# Picking one of the crystals of space group R-3c by its band gap

The task is to find, among 12 crystals of space group R-3c, a crystal whose band gap is 6.76 eV to within 0.20 eV. Each candidate is calculated in turn with PBE0@PBE, using GPAW 26.7.0. The structures entering these calculations come from an earlier relaxation with r2SCAN. The following table shows the known mean atomic mass of all candidates.

```
candidate  mean atomic mass (u)
TaAgO3                     67.4
Y2O3                       45.2
LiNbO3                     29.6
LiTaO3                     47.2
TlBO3                      52.6
ZnCO3                      25.1
AgNbO3                     49.8
YAlO3                      32.8
LiNO3                      13.8
AgNO3                      34.0
InBO3                      34.7
LiBiO3                     52.8
```

Since earlier results for crystals of space group R-3c show that those with a higher mean atomic mass mostly have a smaller band gap, we let the mean atomic mass guide our choice.

The first candidate is AgNbO3, and the calculation gives 3.98 eV.

Too low. A crystal with a lower mean atomic mass should bring us closer, so we try ZnCO3 with 25.1 u, which gives 6.68 eV.

With this result the search is over, because this crystal is the one being sought.